The task: find the pressure at which MgZnIn4O8 (F-43m) has a mean nearest-neighbour distance of 2.0489 Å, to within 0.0020 Å. We compute with PBE in VASP. Only 0, 3, 6 and 9 GPa are available as settings for the runs.

The search begins at 0 GPa, which gives 2.0975 Å. The current result is too high. We use the fact that pressure usually brings the atoms closer together and choose 3 GPa as the next setting. This run gives 2.0791 Å. The linear estimate from the last two runs points to about 7.9 GPa. We run at 9 GPa, the closest available setting, and obtain 2.0477 Å. With this run the target 2.0489 Å is met within the tolerance. The search is complete after three runs.